For SrZn2P2 (P-3m1), the shear strain between [11-20] and [0001] is varied until the mean nearest-neighbour distance lies within 0.001 Å of 2.520 Å. The mean nearest-neighbour distance at each setting is calculated with LDA in SIESTA. Runs are available only at 0, +1.5, +3 and +4.5 %.

At +1.5 %, the starting point, the result is 2.532 Å. Above target. A second point at +4.5 % is needed to see the direction and gives 2.519 Å. Result: +4.5 %, with 2.519 Å, meets the target of 2.520 Å.